### On the biaxial strain in the (0001) plane at which SiC5 (P3m1) attains a set strain normal to the plane

The biaxial strain in the (0001) plane is to be found at which SiC5 (P3m1) has a strain normal to the plane of 0.29 %, within 0.03 %. Calculations are done with r2SCAN in GPAW. No settings other than -1.5, -0.75, +0.75 and +1.5 % are available for runs.

First, +0.75 % is tried, giving −0.13 %. The value so far is too low. Since a crystal that is stretched in a plane usually gets thinner across it, −0.75 % was run next. It gave 0.13 %. A straight line through the two latest results meets the target at about −1.67 %. The setting −1.5 % is taken as nearest and gives 0.28 %. This is close enough to the target. The search was completed in three runs.